### Selection of a crystal from crystals of space group R3 that contain oxygen by its effective electron mass

A crystal with an effective electron mass of 0.16 mₑ, to within 0.03 mₑ, is to be found among 13 crystals of space group R3 that contain oxygen. Each candidate is calculated in turn with LDA in CP2K 2026.2. The geometries were taken from an earlier relaxation with PBEsol.

The following table lists the candidates together with their minimum direct gap, taken from earlier calculations.

| candidate | minimum direct gap (eV) |
|---|---|
| ScIn3O6 | 2.22 |
| Cd2SiGeO6 | 2.05 |
| AlGa2InO6 | 2.79 |
| GaIn3O6 | 1.40 |
| YScIn2O6 | 2.85 |
| MgCdGeSnO6 | 1.95 |
| Y3AlO6 | 4.59 |
| LaSc2AlO6 | 4.20 |
| Ga2InBiO6 | 2.43 |
| YScBi2O6 | 2.58 |
| Sc2AlBiO6 | 2.49 |
| ScAlGaInO6 | 3.01 |
| YScGa2O6 | 3.51 |

The choice was guided by earlier results for crystals of space group R3 that contain oxygen, in which the effective electron mass is mostly larger where the minimum direct gap is larger.

The search begins with AlGa2InO6, which gives 0.25 mₑ. With the result too high, Sc2AlBiO6 is taken next, as its minimum direct gap of 2.49 eV is smaller. It gives 0.90 mₑ. Contrary to the rule of thumb, Sc2AlBiO6 lies further from the target. The minimum direct gap alone therefore does not decide the result, and the search goes on. Since the value is too high, a candidate with a smaller minimum direct gap is chosen. GaIn3O6 (1.40 eV) gives 0.16 mₑ. The target of 0.16 mₑ is matched within the tolerance by this crystal, and the search was closed after three runs.